Target: an effective electron mass of 0.102 mₑ, within 0.020 mₑ. Candidates: 11 crystals of space group R3m. Method: PBE+D3 in SIESTA 5.4.2, one candidate per run. The table lists the minimum direct gap of every candidate, taken from earlier calculations.

```
candidate   minimum direct gap (eV)
LiNO3                           2.2
MgZn4Se5                        1.5
Al3InAs2P2                      1.7
Mg5Te4Se                        2.1
Zn5Te4Se                        0.8
Sb2TeSeS                        0.5
BaCaCl2F2                       6.0
Ga2In3AsP4                      0.4
MgZnSe2                         1.8
SiC                             2.9
Al7InP8                         2.0
```

The search is guided by earlier results for crystals of space group R3m, in which a larger minimum direct gap mostly came with a larger effective electron mass. The search starts with Mg5Te4Se, which gives 0.212 mₑ. This is too high, so the next candidate has a smaller minimum direct gap: MgZnSe2, with 1.8 eV. It gives 0.134 mₑ. The value is too high. The candidate Al3InAs2P2 has a smaller minimum direct gap, 1.7 eV, and its result is 0.348 mₑ. The result for Al3InAs2P2 runs against the expected trend. The minimum direct gap does not fully determine the outcome. Further candidates follow. Since the value is above the target, the search moves to a smaller minimum direct gap. Zn5Te4Se, at 0.8 eV, yields 0.097 mₑ. With this result inside the tolerance, the crystal is identified and the search is complete after four runs.